Reaching a chosen density of states near the Fermi level in Cr3Si (Pm-3n) by adjusting share of Cr replaced by Mo

Our aim is to tune the share of Cr replaced by Mo until the density of states near the Fermi level of Cr3Si (Pm-3n) equals 0.65 states/eV per atom within 0.01 states/eV per atom, with every step computed using LDA in CP2K. It should be kept in mind that the geometries come from a prior relaxation with PBE. In answering it, we can draw only on calculations at 0, 33.3, 50, 83.3 and 100 %, the settings at which runs are possible.

Starting at 100 %, we obtain 0.49 states/eV per atom. The first run already used a setting at one end of the available range, and its value came out too low. Only settings on one side of it are therefore left to try, so the search moves on to 50 %, which gives 0.65 states/eV per atom. With this result inside the tolerance, the search stops, having taken two runs in total.